The strain normal to the plane of AlCo (R-3m) should come to 0.5 %, within 0.1 %. Runs with PBE in VASP search for the biaxial strain in the (0001) plane that gives it. The only available settings are -1, -0.5, +0.5 and +1 %.

A first run at +0.5 % yields -0.2 %.

The current result is too low. This points to -1 %, because a crystal that is stretched in a plane usually gets thinner across it, and the run at -1 % gives 0.5 %. The target, 0.5 %, is reached within tolerance, so the search ends here after two runs.